## Finding the strain along [0001] under uniaxial stress that gives HfTi3P3C (R3m) the wanted volume per atom

The aim is to locate the strain along [0001] under uniaxial stress for which HfTi3P3C (R3m) has a volume per atom of 14.528 Å³, accurate to 0.010 Å³, and UPET 0.3.1 calculations at the PET-OMat-S level serve this purpose. Calculations are available only at -4.5, -3, -1.5 and 0 %, so the answer has to be drawn from these settings.

The opening run is made at 0 % and returns 14.711 Å³. The result so far was too high, and since stretching a crystal usually gives it more volume, the next run used -3 %, which gave 14.562 Å³. The previous step fell short, though in the correct direction, and a run at -4.5 % beyond it gives 14.493 Å³. The search thus closed without success. Between the adjacent settings -4.5 % and -3 % the result passes through the target of 14.528 Å³, yet neither of them lies within the tolerance. The nearer is -3 %, which gives 14.562 Å³, and linear interpolation between the two results points to a setting of about -3.7 %.